We search among 15 crystals of two elements for one with an estimated Vickers hardness of 11 GPa within 1 GPa, computing one candidate at a time with PBEsol in VASP. The following table gives the bulk modulus of the candidates, as obtained in earlier calculations.

| candidate | bulk modulus (GPa) |
|---|---|
| Si11Sn (P3m1) | 86.5 |
| Si5C (I-4m2) | 114.4 |
| Si2Sn (P3m1) | 68.8 |
| SiSn7 (P-43m) | 45.2 |
| GeC7 (P-43m) | 335.6 |
| SiSn (zinc blende) | 61.3 |
| Sn3N4 (Fd-3m) | 176.7 |
| GaSb (R-3m) | 49.8 |
| Si3Ge (P3m1) | 87.5 |
| Si7Ge (P3m1) | 90.7 |
| AlN (R3m) | 202.2 |
| GaP (R-3m) | 78.4 |
| Si3C (Cmcm) | 121.1 |
| GaN (wurtzite) | 188.5 |
| Si2C (I-4m2) | 156.2 |

Among crystals of two elements, a higher bulk modulus mostly goes with a higher estimated Vickers hardness, according to earlier results. We use this to pick the next candidate.

We start with SiSn7. The calculation gives 4 GPa.

To raise the result, we pick Si7Ge, whose bulk modulus is higher at 90.7 GPa. The calculation gives 9 GPa.

A linear estimate from the last two results places the target near a bulk modulus of 108.9 GPa. We take Si5C, the closest remaining candidate at 114.4 GPa, and obtain 10 GPa.

The value meets the target of 11 GPa within the tolerance, so this crystal is the one we want.